Screening crystals of space group Cmcm for a given density

Using r2SCAN in VASP, we calculate the density of 11 crystals of space group Cmcm one by one until a value of 2.5 g/cm³, within 0.2 g/cm³, is found. The table below gives the known mean atomic mass for every candidate.

```
candidate	mean atomic mass (u)
K	39
Al	27
ScAl	36
TiSi2	35
MgSi	26
PbSbBrO2	88
ZrSi2	49
Au	197
LaIn2Rh	118
HfSi2	78
Ga	70
```

Earlier results for crystals of space group Cmcm show that those with a higher mean atomic mass mostly have a higher density. This guides the choice of candidates.

As the first candidate, LaIn2Rh has a density of 8.4 g/cm³.

Since the result exceeds the target, the next candidate has a lower mean atomic mass. This is ZrSi2 (49 u), which gives 4.9 g/cm³.

This is above the target, so a crystal with a lower mean atomic mass is next: MgSi, with 26 u. It gives 2.5 g/cm³.

The search is thus complete after three runs, with this crystal as the result.